This protocol describes a search for the thickness of a film with (010) faces at which the minimum direct gap of CsCN (Amm2) equals 4.604 eV within 0.010 eV. All runs use PBEsol in the unnamed plane-wave code. Each run must use one of the settings 8.6, 11.5, 14.4 and 17.2 Å. Other settings are not available.

We start at 8.6 Å and obtain 4.756 eV. Because the opening run was made at an extreme setting and already gave a value that is too high, the search can only move in one direction. We continue with 14.4 Å, which yields 4.600 eV. The result is within the tolerance, which completes the search. In total we made two runs.